### Locating the biaxial strain in the (111) plane that yields a desired mean nearest-neighbour distance for HfSiO4 (F-43m)

For HfSiO4 (F-43m), we vary the biaxial strain in the (111) plane until the mean nearest-neighbour distance matches 1.686 Å to within 0.001 Å, calculated with PBE in VASP. Only the settings -1, 0, +1 and +2 % are admissible for the calculations.

The search begins at 0 %, with a result of 1.684 Å.

+1 % is chosen next because the value is too low and stretching a crystal usually moves its atoms apart. This run gives 1.686 Å. The search is complete after two runs, since this value matches the target within the tolerance.